Runs with r2SCAN in the unnamed plane-wave code determine at which biaxial strain in the (001) plane the density of Zn5HgSe2S4 (Cm) comes to 5.12 g/cm³, within 0.01 g/cm³. No settings other than 0, +0.5, +1 and +1.5 % are available for runs.

A first run at 0 % yields 5.23 g/cm³.

The current value is too high. It is known that stretching a crystal usually lowers its density. The next setting is therefore +0.5 %, giving 5.19 g/cm³.

By a straight line through the last two runs, the target lies near +1.38 %. At +1.5 %, the nearest available setting, the result is 5.12 g/cm³.

This is within the tolerance. The search is complete after three runs.